### Matching a wanted minimum direct gap among crystals that contain phosphorus

The question is which of 12 crystals that contain phosphorus reaches a minimum direct gap of 1.22 eV, within 0.06 eV. We answer it by calculating one candidate after the other with PBE in GPAW. The atomic positions and cell shapes come from an earlier relaxation with PBEsol.

For every candidate the mean atomic mass is known beforehand, and we list it below.

| candidate | mean atomic mass (u) |
|---|---|
| Al2GaP3 (Cc) | 36.1 |
| AlGaTlP3 (Imm2) | 65.7 |
| AlInAsP (Pmm2) | 61.9 |
| AlIn2P3 (P3m1) | 58.3 |
| Ga4As2PN (I-4) | 59.2 |
| Al5InP6 (Pmm2) | 36.3 |
| Ga4SbAs2P3 (Cm) | 64.3 |
| VPO5 (Cc) | 23.1 |
| Ga2In2As3P (Fmm2) | 78.1 |
| CaBe2P2 (P-3m1) | 24.0 |
| BPO4 (I-4) | 17.6 |
| Al2InP3 (P3m1) | 43.6 |

For crystals that contain phosphorus, earlier results suggest that mean atomic mass and minimum direct gap mostly move in opposite directions. A candidate with a higher mean atomic mass is therefore likely to have a smaller minimum direct gap, and we choose accordingly. The search opens with Al5InP6. Its minimum direct gap is 1.43 eV. This is too high, so we turn to a crystal with a higher mean atomic mass: AlIn2P3, whose mean atomic mass is 58.3 u. It gives 1.25 eV. The search is finished, since this crystal comes close enough to 1.22 eV. It took two runs.